Here we search for a change in volume per atom of −1.128 %, within 0.200 %, among 12 tungsten-doped crystals. Candidates are calculated one at a time with MACE-MPA-0 in MACE. Earlier calculations give the distance to the site's neighbours of each candidate, listed in the table below.

| candidate | crystal structure | defect | mean distance to neighbours (Å) |
|---|---|---|---|
| MgMoO4 | C2/m | W-doped, cell of 24 atoms | 1.815 |
| Nb2AlC | P6_3/mmc | W-doped, cell of 32 atoms | 2.148 |
| PbSb2O6 | P-31m | W-doped, cell of 54 atoms | 2.011 |
| VO2 | P4_2/mnm | W-doped, cell of 24 atoms | 1.951 |
| TaVC2 | R-3m | W-doped, cell of 28 atoms | 2.186 |
| CdSe | wurtzite | W-doped, cell of 36 atoms | 2.461 |
| HfTi2CN2 | P-3m1 | W-doped, cell of 24 atoms | 2.187 |
| ZrNbC2 | R-3m | W-doped, cell of 28 atoms | 2.227 |
| TaNbRu2 | P4/mmm | W-doped, cell of 32 atoms | 2.806 |
| LaAlO3 | R-3c | W-doped, cell of 40 atoms | 2.100 |
| TiAl4Ag2Mo | P4/mmm | W-doped, cell of 32 atoms | 2.688 |
| ScCd3 | P6_3/mmc | W-doped, cell of 24 atoms | 3.042 |

For tungsten-doped crystals, a larger distance to the site's neighbours mostly goes with a smaller change in volume per atom, according to earlier results. This helps us decide which candidate to try.

1. Our first run is for W-doped TaVC2, which gives −0.270 %.
2. We need a lower result, which points to a larger distance to the site's neighbours. W-doped CdSe, with 2.461 Å, gives −0.576 %.
3. A linear estimate gives a distance to the site's neighbours of about 2.957 Å for the target. The nearest remaining candidate is W-doped ScCd3 (3.042 Å), which gives −3.139 %.
4. A straight line through the last two results puts the target at a distance to the site's neighbours of about 2.586 Å. Of the remaining candidates, W-doped TiAl4Ag2Mo (2.688 Å) comes nearest, and it gives 0.331 %.
5. Fitting a straight line through the last two results, the target lies near a distance to the site's neighbours of 2.837 Å. So we try W-doped TaNbRu2, with a distance to the site's neighbours of 2.806 Å, and obtain −1.004 %.

We are within the tolerance now, so the search stops here with this crystal after five runs.